The question is simple to state: what pressure gives AuSi4 (Ccce) a lattice parameter a of 5.5608 Å, to within 0.0060 Å? Calculations with PBEsol in VASP provide the answer. For this question, I am limited to 0, 2.5, 5 and 10 GPa.

The first run, at 0 GPa, gives 5.5909 Å. My result is too high at this point. Since pressure usually shortens the lattice parameters, the next setting should be 2.5 GPa. It gives 5.5568 Å. With this I have reached 5.5608 Å within the tolerance, after two runs in all.